For ThO2 (fluorite), we look for the biaxial strain in the (001) plane that brings the strain normal to the plane to −1.30 %, allowing a deviation of 0.10 %, and we do so by running PBEsol+D3(BJ)-ATM calculations in the unnamed code. We should keep in mind that runs are possible only at -2, -1, +1 and +2 %.

The first run, at −1 %, gives 0.68 %.

To correct a value that is too high, we use the fact that a crystal that is stretched in a plane usually gets thinner across it. It points to +1 % as the next setting, for which we find −0.64 %.

The straight line through the two most recent runs crosses the target at about +2.0 %. Taking the closest available setting, +2 %, we find −1.25 %.

Since this is within the tolerance of the target, the search ends at this point.